Calculations with SevenNet-0 in SevenNet 0.13.0 are used to find a strain along [001] under uniaxial stress for Co2P (Pnma). At that setting, the mean nearest-neighbour distance should equal 2.186 Å within 0.001 Å. Calculations are available only at the following settings: -2.25, -1.5, -0.75 and 0 %.

A first calculation at −2.25 % yields 2.162 Å. So far the result is too low. It is known that stretching a crystal usually moves its atoms apart. The search therefore moves to −1.5 %. The value there is 2.170 Å.

On a linear estimate, the target lies at about 0.00 %. The nearest setting we can use is 0 %. There the value is 2.186 Å. That value falls within the tolerance, and the search stops here.